The share of N replaced by P required for a chosen volume per atom in BN (zinc blende)

At which share of N replaced by P does the volume per atom of BN (zinc blende) come to 10.033 Å³, to within 0.300 Å³? We answer this question with PBEsol calculations in Quantum ESPRESSO 7.5. Calculations are available only at the following settings: 0, 25, 50, 75 and 100 %.

The first run, at 50 %, gives 8.607 Å³.

This value is too low. One run alone cannot show which way to go, so we next calculate at 25 %, with the result 7.274 Å³.

From a linear estimate based on the last two runs, the target should be reached at about 77 %. The run at 75 %, the nearest possible setting, gives 10.025 Å³.

The result is within the tolerance, so the target of 10.033 Å³ is met and no further runs are needed.

The runs described above are collected in the following table, in the order in which they were carried out.

| share replaced (%) | volume per atom (Å³) |
|---|---|
| 50 | 8.607 |
| 25 | 7.274 |
| 75 | 10.025 |